Finding a suitable maximum zone-centre phonon frequency without LO shift among crystals of three elements

We ask which of 10 crystals of three elements has a maximum zone-centre phonon frequency without LO shift of 105 cm⁻¹, within 10 cm⁻¹. The maximum zone-centre phonon frequency without LO shift is calculated with PBE in GPAW, one candidate at a time. The table below lists the mean atomic mass of each candidate, which is already known.

```
candidate            mean atomic mass (u)
Ag4I3Cl (Pm-3m)                     106.0
ZrW2Mo (P2/m)                       138.7
SrMgBr4 (R-3m)                       71.9
Li2InTl (F-43m)                      83.3
TaNbAl6 (C2/m)                       54.5
MoSO (half-Heusler)                  48.0
VGaC2 (R3m)                          36.2
Cd2TeSe (P3m1)                      107.8
MgZn5O6 (P31m)                       37.3
Zn2TeS (R3m)                         72.6
```

The choice of candidates is guided by earlier results for crystals of three elements, in which a higher mean atomic mass usually came with a lower maximum zone-centre phonon frequency without LO shift.

1. The search starts with MoSO, whose maximum zone-centre phonon frequency without LO shift is found to be 386 cm⁻¹.
2. This is too high, so a crystal with a higher mean atomic mass is chosen next: Ag4I3Cl, with a mean atomic mass of 106.0 u. It gives 107 cm⁻¹.

The search thus ends with this crystal, which matches the target of 105 cm⁻¹ within the tolerance. In total it took two runs.